I search for the share of C replaced by Ge that gives SiC (wurtzite) a Young's modulus of 205.53 GPa, within 10.00 GPa. The runs use r2SCAN in VASP 6.6.1. The available runs cover 0, 33.3, 66.7, 83.3 and 100 %, with nothing in between.

At 0 %, the first run comes out at 468.37 GPa. The first run was made at an extreme of the available settings, and the value obtained was too high. Only the settings on one side therefore remain, and 33.3 % is taken next. It gives 306.32 GPa. Going by a straight line through the last two points, the target lies at about 54 %. So I take 66.7 %, the nearest setting, which gives 212.39 GPa. This meets the target 205.53 GPa within the tolerance, so no further runs are needed.